## Searching among crystals that contain nickel for a wanted formation energy

I tried to identify which of 11 crystals that contain nickel has a formation energy matching -0.3962 eV/atom within 0.0200 eV/atom. For this I ran LDA calculations in CP2K, one candidate at a time. Before calculating anything, I listed the known mean atomic mass of every candidate.

```
candidate       structure  mean atomic mass (u)
In2NiCu4Ag             Pm                 81.30
Ni4Te3Se             P4mm                 87.07
Ni3Pb2S2             R-3m                 93.51
Ni2AsPSe6              Cm                 69.71
Fe3NiAs4               Pm                 65.74
Ni3Pb2               R-3m                118.10
TiNiSi2              Pmmn                 40.68
NiSnSb       half-Heusler                 99.72
CoNiAsP              Pmm2                 55.88
TiCoNiSi6            I4mm                 37.11
Ti2AlNiCu12          Fmm2                 59.00
```

Earlier results for crystals that contain nickel show that those with a higher mean atomic mass mostly have a higher formation energy. I used this to guide my choice.

I started with In2NiCu4Ag, which gave -0.0062 eV/atom. Because the result was too high, I looked for a lower mean atomic mass and chose TiCoNiSi6 at 37.11 u. I got -0.4206 eV/atom. From a linear estimate based on the last two results, the target should lie near a mean atomic mass of 39.71 u. The closest remaining candidate was TiNiSi2, at 40.68 u, which gave -0.5413 eV/atom. The result of TiNiSi2 went against the trend I had assumed, which means the mean atomic mass does not explain everything. I continued with the remaining candidates. Because the result was too low, I looked for a higher mean atomic mass and chose Ti2AlNiCu12 at 59.00 u. I got -0.0787 eV/atom. A straight line through the last two results puts the target at a mean atomic mass of about 46.43 u. Of the candidates left, CoNiAsP (55.88 u) comes nearest, and it gave -0.4010 eV/atom. This crystal matches the target of -0.3962 eV/atom within the tolerance, which ended my search.